**Target volume per atom for MnFeCo3Ni3 (R-3m): a search over biaxial strain in the (0001) plane**

I search for the biaxial strain in the (0001) plane that brings the volume per atom of MnFeCo3Ni3 (R-3m) to 11.309 Å³ ± 0.020 Å³, calculating with SevenNet-0 in SevenNet. I can run calculations only at the following settings: -0.8, 0, +0.8 and +1.6 %.

The first run, at 0 %, gives 11.100 Å³. The value so far is too low. Since stretching a crystal usually gives it more volume, I moved to +1.6 %, which gives 11.306 Å³. The value is close enough to 11.309 Å³, so I end the search after two runs.